The task is to find a crystal with a transverse speed of sound of 3.219 km/s, within 0.070 km/s, among 11 crystals of space group P-6m2. The transverse speed of sound of each candidate is computed separately with SevenNet-0 in SevenNet.

From earlier calculations, the candidates have the following volume per atom:

| candidate | volume per atom (Å³) |
|---|---|
| Ti2V | 15.9 |
| Ti2TaSiC2 | 12.4 |
| ZrTaSe2 | 22.7 |
| Ta2VN3 | 10.5 |
| CoCu7 | 12.8 |
| NbIr6Mo | 15.0 |
| Co3Ag5Ru2 | 15.2 |
| Hf2V | 19.5 |
| Zr2V | 20.2 |
| AlGaIn2O6 | 11.6 |
| Al5CuAg | 16.0 |

The choice is guided by a trend seen in earlier results for crystals of space group P-6m2: a larger volume per atom mostly comes with a lower transverse speed of sound.

The first candidate is ZrTaSe2. Its transverse speed of sound comes out as 1.903 km/s. The result is below target, so a smaller volume per atom is called for. Ti2V has 15.9 Å³ and comes out at 1.905 km/s. The result falls short of the target. We therefore choose Ta2VN3, whose volume per atom is smaller (10.5 Å³), and obtain 3.171 km/s. This is the required crystal. The search took three runs.